BN (P-6m2): adjusting pressure to obtain a required maximum zone-centre phonon frequency without LO shift

This brief records a search for the pressure that brings the maximum zone-centre phonon frequency without LO shift of BN (P-6m2) to 1358.6 cm⁻¹, to within 0.4 cm⁻¹, using rev-vdW-DF2 as implemented in Quantum ESPRESSO 7.5. Results can be obtained at 0, 0.5, 1 and 1.5 GPa. Intermediate or additional settings are not available.

The run at 0 GPa returns 1350.0 cm⁻¹. An extreme setting was used for the first run, and the resulting value fell short of the target. The remaining settings all lie on one side of it. Of these, 0.5 GPa came next and gave 1353.0 cm⁻¹. On a linear estimate from the last two runs, about 1.43 GPa is required. The run at 1.5 GPa, closest to this, gives 1358.5 cm⁻¹. With this result inside the tolerance, the search stops.